## Target work function: a search through films with (100) faces

Target: a work function of 3.8 eV, within 0.1 eV. Candidates: 16 films with (100) faces. Each is calculated in turn with PBE in GPAW. Known values of the mean nearest-neighbour distance from earlier calculations are listed for all candidates.

```
candidate        crystal structure                     film  mean nearest-neighbour distance (Å)
RhGe(100)                     Pnma                    8.6 Å                               2.4689
CoPtW2P2(100)               Pmn2_1                    5.9 Å                               2.3172
Ti3Al10Ru2(100)                  –  11 Å, Ru at the surface                               2.5937
VCo2NiSi2(100)              Pmn2_1                    5.4 Å                               2.2843
Al6InCd2(100)                    –   9 Å, In at the surface                               2.8148
CuSeS(100)                  Pca2_1                    9.0 Å                               2.2786
BaZn2Ga2(100)               P4/nmm                    9.0 Å                               2.7960
PtGe2(100)                    Pnnm                   11.7 Å                               2.4824
LaIrGe3(100)                  I4mm                    8.9 Å                               2.6001
Ni2WMo2(100)                  C2/m                   15.9 Å                               2.5747
NbAsP(100)                    C2/m                    4.0 Å                               2.5393
CaAg(100)                     Cmcm                    8.2 Å                               2.9840
TaNbP2(100)                   Imm2                    6.7 Å                               2.4652
TaNbN2(100)                   Amm2                    4.4 Å                               2.1069
LiIn4Cu(100)                  I422                   13.5 Å                               2.7760
Pt2SiGe(100)                Pmn2_1                    5.5 Å                               2.4325
```

For films with (100) faces, earlier results link the mean nearest-neighbour distance to the work function. A larger mean nearest-neighbour distance mostly means a smaller work function. Candidates are chosen accordingly. Run 1: RhGe(100). Result: 4.6 eV. The last result is too high. A crystal with a larger mean nearest-neighbour distance is next. This is BaZn2Ga2(100), with a mean nearest-neighbour distance of 2.7960 Å. It gives 3.4 eV. The last two results define a straight line. It reaches the target near a mean nearest-neighbour distance of 2.6870 Å. LaIrGe3(100) is the nearest candidate left, at 2.6001 Å. It gives 4.1 eV. Since the value is too high, LiIn4Cu(100) follows. Its mean nearest-neighbour distance of 2.7760 Å is larger. The calculation gives 3.8 eV. This crystal is the one sought. The search ends after four runs.